### Crystals of three elements: selection by maximum zone-centre phonon frequency without LO shift

Among 13 crystals of three elements, we look for one with a maximum zone-centre phonon frequency without LO shift of 304.09 cm⁻¹ ± 20.00 cm⁻¹. Candidates are calculated one by one with MACE-MPA-0 in MACE 0.3.16. Table: volume per atom for each candidate, from earlier calculations.

<table>
<tr><th>candidate</th><th>structure</th><th>volume per atom (Å³)</th></tr>
<tr><td>Hf2NiRu</td><td>P4/mmm</td><td>16.65</td></tr>
<tr><td>CoAgRu2</td><td>P6/mmm</td><td>17.03</td></tr>
<tr><td>LaScO3</td><td>Pmm2</td><td>15.22</td></tr>
<tr><td>Mg2In2O5</td><td>P6_3/mmc</td><td>13.41</td></tr>
<tr><td>ScTaO4</td><td>I-4m2</td><td>13.51</td></tr>
<tr><td>Al3WN4</td><td>P-6m2</td><td>9.12</td></tr>
<tr><td>MnNiF6</td><td>R-3</td><td>12.23</td></tr>
<tr><td>Ca2Zn5O7</td><td>R3m</td><td>13.98</td></tr>
<tr><td>Zn4As2Se</td><td>P-6m2</td><td>24.98</td></tr>
<tr><td>ZrNb2H4</td><td>I4_1/a</td><td>9.85</td></tr>
<tr><td>TbInAs</td><td>P-6m2</td><td>24.23</td></tr>
<tr><td>Li8RhO6</td><td>P6_3cm</td><td>9.76</td></tr>
<tr><td>Mg4ZnSe5</td><td>I4/m</td><td>20.54</td></tr>
</table>

Since earlier results for crystals of three elements mostly pair a larger volume per atom with a lower maximum zone-centre phonon frequency without LO shift, the search is guided by the volume per atom.

Starting with TbInAs, the calculation gives 177.55 cm⁻¹. The result is below the target. A smaller volume per atom is needed, so Mg4ZnSe5 (20.54 Å³) comes next and gives 213.87 cm⁻¹. Drawing a straight line through the last two results gives a volume per atom of about 11.37 Å³. The closest remaining crystal is MnNiF6, at 12.23 Å³, with 585.04 cm⁻¹. The last two results give a linear estimate of about 18.52 Å³ for the volume per atom. Among the rest, CoAgRu2 (17.03 Å³) is nearest. It gives 309.04 cm⁻¹. This is the crystal sought, and the search stops here after four runs.